To find the biaxial strain in the (0001) plane at which Zr (hcp) had a basal-plane Drude plasma energy of 4.02 eV, within 0.01 eV, a series of r2SCAN calculations was run in the unnamed code. Only the settings -1, 0, +1 and +2 % were available for the runs.

At 0 %, the first run gave 3.92 eV.

The value was too low. Since one run alone did not show which way to go, a second run followed at -1 %, giving 3.82 eV.

Drawing a straight line through the last two results placed the target near +1.0 %. The closest setting available was +1 %, and it gave 3.99 eV.

Since the last step had not gone far enough, the search continued in the same direction to +2 %, which gave 4.02 eV.

This was within the tolerance, and the search ended there.